## Finding a suitable Young's modulus among crystals of space group P-4m2

Among 12 crystals of space group P-4m2, we look for one with a Young's modulus of 187.35 GPa, within 6.00 GPa. The Young's modulus is calculated with PET-OMat-S using UPET 0.3.1, for one candidate after another.

For each candidate, the mean nearest-neighbour distance is known from earlier calculations:

```
candidate	mean nearest-neighbour distance (Å)
V3Ga2Fe3N2	2.078
GaAlN2	1.922
HgZnTe2	2.742
Al3CuAs2S2	2.376
Li2Ga2SiGe	2.564
ZrNbO4	2.080
Fe3Pd3Pt2	2.710
HfCoNi	2.557
Mn3In2Co3	2.701
Y2MnNiPb2	2.888
LuMgIn3Tl3	3.315
Ga2In4Sb3As3	2.668
```

For crystals of space group P-4m2, a larger mean nearest-neighbour distance has mostly gone together with a lower Young's modulus in earlier results. We use this to decide which candidate to try.

1. The first candidate is LuMgIn3Tl3, with a Young's modulus of 29.85 GPa.
2. Below the target: a smaller mean nearest-neighbour distance is needed, and HfCoNi, at 2.557 Å, gives 189.27 GPa.

This crystal therefore meets the target, and the search stops after two runs.